At which thickness of a film with (11-20) faces does the mean nearest-neighbour distance of GaAlN2 (R3m) reach 1.8670 Å, within 0.0010 Å? CHGNet 0.3.0 calculations in the chgnet package answer this. Calculations are available only at the following settings: 4.7, 6.3, 7.8 and 9.4 Å.

A first run is made at 9.4 Å. It gives 1.8737 Å. Because the first setting lay at the limit of the range and the value came out too high, only one side is left to search. The run at 6.3 Å gives 1.8536 Å. Since the results at 6.3 Å and 9.4 Å bracket the target, a run at 7.8 Å comes next and gives 1.8673 Å. The target of 1.8670 Å is thus met within the tolerance, and the search stops here.